We search 15 crystals that contain germanium for one with a minimum direct gap of 1.040 eV, allowing 0.200 eV either way. Each candidate is calculated on its own, with HSE06 in VASP 6.6.1. The crystal structures themselves come from an earlier relaxation with r2SCAN, a separate method.

Here is the mean atomic mass of each candidate, which is already known:

| candidate | mean atomic mass (u) |
|---|---|
| Ge5SnTeSe5 (P3m1) | 84 |
| HfGeO4 (P-4m2) | 53 |
| Si7Ge (R-3m) | 34 |
| GeS2 (I-42d) | 46 |
| BeAg2GeS4 (I-4) | 53 |
| HfGeN2O (Cc) | 59 |
| HfGeO4 (P4/mmm) | 53 |
| YTaSiGeO8 (I-4m2) | 42 |
| TiPtGe (half-Heusler) | 105 |
| Si5Ge6Pb (Cm) | 65 |
| SiGeO4 (I4_1md) | 27 |
| Ge2SiN4 (P2_1/m) | 33 |
| Si5Ge7 (P3m1) | 54 |
| GeSn3O8 (Cmmm) | 46 |
| ZnCu2GeSe2S2 (Fmm2) | 61 |

For crystals that contain germanium, a higher mean atomic mass mostly goes with a smaller minimum direct gap, as earlier results show. That helps us decide which candidate to try. The first candidate is Ge5SnTeSe5, which gives 0.791 eV. Since the result is too low, the next candidate should have a lower mean atomic mass. We take Si5Ge6Pb (65 u) and get 0.531 eV. Si5Ge6Pb moved us away from the target, which the rule of thumb did not predict. This shows that the mean atomic mass is only part of the story. We continue the search. Since the result is too low, the next candidate should have a lower mean atomic mass. We take HfGeN2O (59 u) and get 4.824 eV. A linear estimate based on the last two results points to a mean atomic mass of about 64 u. We pick ZnCu2GeSe2S2, whose mean atomic mass of 61 u is nearest among the remaining crystals, and get 1.170 eV. So this is the crystal we were looking for, and the search stops here after four runs.